This search goes through 9 crystals that contain nitrogen to find one with an effective hole mass of 0.61 mₑ, within 0.02 mₑ. The effective hole mass is calculated for one candidate at a time, using r2SCAN in the unnamed plane-wave code. Here is the band gap of each candidate, taken from earlier calculations.

```
candidate      structure  band gap (eV)
Sc3Al3In5BN12       P31m           1.38
Y2ScGaN4             R3m           0.96
Ca3Zr2HfN6          C2/m           0.84
AlGa4BN6            P3m1           2.89
CuAg2C3S3N3           Cm           2.38
AlGa3P2N2             Cm           0.72
YIn2N3              Cmcm           0.86
Si3N4               P31c           5.34
Sc4Al3InN8          P2/m           1.25
```

To choose among the candidates, we lean on earlier results for crystals that contain nitrogen. In those, a larger band gap mostly came with a larger effective hole mass. Starting with Sc4Al3InN8, we get 0.35 mₑ. Since that falls short, we go for a larger band gap. AlGa4BN6, with a band gap of 2.89 eV, gives 0.62 mₑ. This crystal meets the target of 0.61 mₑ within the tolerance, and the search ends.